The question addressed here is what strain along [100] under uniaxial stress gives Y2ScAlGaN5 (Cm) a minimum direct gap of 1.283 eV, within 0.009 eV. It is answered by a sequence of LDA calculations in GPAW 26.7.0. The calculations start from structures that had already been relaxed at the PBEsol level. Calculations are available only at the following settings: -1.5, -0.75, 0, +0.75 and +1.5 %.

The search begins at 0 %, where the result is 1.376 eV. This is above the target. Since a single run does not show which direction to take, a second run is made at +1.5 %. It gives 1.289 eV. The result is within the tolerance, so no further run is needed. In total, two runs were made.